# Pressure and the lattice parameter a of WSiGe (I4mm)

The aim was to find the pressure at which the lattice parameter a of WSiGe (I4mm) reached 3.2495 Å, within 0.0030 Å. Each run was a PBEsol calculation in SIESTA 5.4.2. No runs were possible at settings other than 0, 3, 6 and 12 GPa.

The first calculation was done at 6 GPa and gave 3.2326 Å. The last value was too low. The next setting, 0 GPa, was taken from the side indicated by the fact that pressure usually shortens the lattice parameters, and the run gave 3.2630 Å. A straight line through the last two runs reached the target at about 2.7 GPa. The nearest available setting was 3 GPa, which gave 3.2479 Å. The result matched the target of 3.2495 Å within the tolerance, and no further runs were made.